For Cu3Au (Cu3Au type) I look for the biaxial strain in the (001) plane at which the minimum optical phonon frequency comes to 115 cm⁻¹, within 1 cm⁻¹, using EAM calculations in LAMMPS 22 Jul 2025. The runs I have available cover 0, +1.2, +2.4 and +3.6 % and nothing in between.

At +2.4 % I obtain 111 cm⁻¹. This falls short of the target. To see which way the value moves, I add a run at +3.6 % and get 103 cm⁻¹. Wrong direction, then. At +1.2 %, on the other side, the result is 118 cm⁻¹. Between +1.2 % and +2.4 % there is no further setting to try, and the target 115 cm⁻¹ lies between their results. Neither result is within the tolerance. I take +1.2 % as the closest, giving 118 cm⁻¹, and estimate by a straight line that +1.7 % would hit the target.